**Selecting among crystals that contain sulfur by band gap**

Target: a band gap of 4.194 eV, within 0.060 eV. Candidates: 9 crystals that contain sulfur. Method: HSE06@PBE in GPAW 26.7.0, one crystal per run. Before these calculations, all structures had been relaxed with PBEsol.

The table below gives the known mean atomic mass of each candidate.

```
candidate	structure	mean atomic mass (u)
Na3LiS4	P-6m2	26
MgCdSeS	I2_12_12_1	62
Rb2S3	Cmc2_1	53
Cd2PbS3	I-4m2	88
KSbS2	C2/c	56
GeSnSeS	R3m	76
Na3LiZn2S4	Imm2	33
NaLiS	half-Heusler	21
Tl2S3N2O3	Pm	58
```

For crystals that contain sulfur, previous results indicate that the band gap mostly falls as the mean atomic mass rises: a higher mean atomic mass tends to mean a smaller band gap. The choice of candidate follows this trend. We start with MgCdSeS. It gives 2.711 eV. That is below the target, so the next candidate should have a lower mean atomic mass: Na3LiZn2S4, whose mean atomic mass is 33 u. It gives 2.579 eV. The rule of thumb failed for Na3LiZn2S4, whose result moved away from the target. Mean atomic mass is only part of the picture, and the search goes on. Since the value is too low, the next choice is NaLiS, whose mean atomic mass of 21 u is lower. It yields 4.157 eV. This is close enough to the target, and the search among the candidates ends here after three runs.